The task is to find, among 8 crystals of the CsCl type, one with an elastic constant C12 of 176.4 GPa, give or take 4.0 GPa. Candidates are calculated one by one with optB88-vdW in VASP.

Previous calculations supply the mean nearest-neighbour distance of all the candidates, gathered in the table below.

| candidate | mean nearest-neighbour distance (Å) |
|---|---|
| MgAg | 2.87 |
| ScCu | 2.81 |
| MnRh | 2.62 |
| FeRh | 2.60 |
| MgAu | 2.85 |
| ScCd | 3.05 |
| AlRh | 2.60 |
| ScAl | 2.92 |

Looking at earlier results for crystals of the CsCl type, a larger mean nearest-neighbour distance generally comes with a lower elastic constant C12. This trend, limited to crystals of the CsCl type, shapes the search.

For ScCd, the first crystal calculated, the elastic constant C12 is 62.2 GPa. That is too low, so the next candidate should have a smaller mean nearest-neighbour distance: MnRh, with 2.62 Å. It gives 148.5 GPa. To bring the value up, the next choice has a smaller mean nearest-neighbour distance: FeRh, at 2.60 Å, giving 174.9 GPa. This crystal is the one the search set out to find.